Our task is to find, among 14 crystals that contain germanium, a crystal with a formation energy of -0.62 eV/atom, within 0.10 eV/atom. Each candidate is calculated in turn with SevenNet-l3i5, using SevenNet. From earlier calculations we already know the mean nearest-neighbour distance of each candidate, as listed in the following table.

```
candidate       structure  mean nearest-neighbour distance (Å)
TaNb3Zn2Ge4Sb2       I4mm                                 2.73
Zr2SiGeO8            C2/m                                 1.89
MgIn2GeO6              R3                                 2.00
Co2Ni2GeSn           P3m1                                 2.43
Co4SiGe3               R3                                 2.35
MgGeO2             Cmc2_1                                 1.95
MgGeO2               R-3m                                 2.20
ZrSiGeS6               P2                                 2.21
CoNiSiGe           Pmc2_1                                 2.32
GeC3O8                 C2                                 1.41
CoNiSiGe             P2_1                                 2.36
Hf2SiGeO8            Immm                                 1.88
ZrHf2GeO8            C2/m                                 2.00
Cd4Si3GeAs4P4          P1                                 2.39
```

Our choice is guided by earlier results for crystals that contain germanium, in which a larger mean nearest-neighbour distance mostly went along with a higher formation energy. The search opens with ZrHf2GeO8, whose calculated formation energy is -2.95 eV/atom. Since the value is too low, the search turns to a larger mean nearest-neighbour distance, choosing TaNb3Zn2Ge4Sb2 (2.73 Å). It gives -0.11 eV/atom. This is too high, so a crystal with a smaller mean nearest-neighbour distance is chosen next: Cd4Si3GeAs4P4, with a mean nearest-neighbour distance of 2.39 Å. It gives -0.16 eV/atom. Since the result is too high, ZrSiGeS6 comes next. Its mean nearest-neighbour distance of 2.21 Å is smaller. The calculation gives -0.55 eV/atom. Since this is within the tolerance of the target, this crystal is the one we were looking for.